Which of the crystals that contain scandium has the wanted maximum zone-centre phonon frequency without LO shift

This entry searches 12 crystals that contain scandium for one with a maximum zone-centre phonon frequency without LO shift of 375.2 cm⁻¹, within 20.0 cm⁻¹. Candidates are calculated one by one with PET-OMAD-S in UPET 0.3.1.

The table below gives the volume per atom of every candidate. These values come from earlier calculations.

| candidate | structure | volume per atom (Å³) |
|---|---|---|
| Sc2InN3 | I4/mmm | 11.64 |
| Sc2ZrS2N2 | P-6m2 | 16.53 |
| Sc4Cu2AsPSe4 | C222 | 24.41 |
| ScNbGa2 | Pmm2 | 17.73 |
| La2ScTl9 | P-3m1 | 26.46 |
| LuScGaN3 | I4mm | 11.29 |
| Y2Sc3AlN6 | Cm | 11.97 |
| Cs2ScTlCl6 | P4/mmm | 32.22 |
| YSc2Al3N6 | P3m1 | 10.21 |
| Sc2GaN3 | I4/mmm | 10.66 |
| YSc3GaN5 | Cm | 11.52 |
| ScPS2 | C2/c | 19.01 |

For crystals that contain scandium, earlier results indicate that the maximum zone-centre phonon frequency without LO shift is mostly lower where the volume per atom is larger. The search uses this to decide which candidate to try. The first candidate is Sc2InN3. Its maximum zone-centre phonon frequency without LO shift is 572.2 cm⁻¹. This is too high. The next candidate is ScPS2, whose volume per atom is larger, at 19.01 Å³. It gives 382.0 cm⁻¹. This is the one that was looked for, with the target of 375.2 cm⁻¹ met.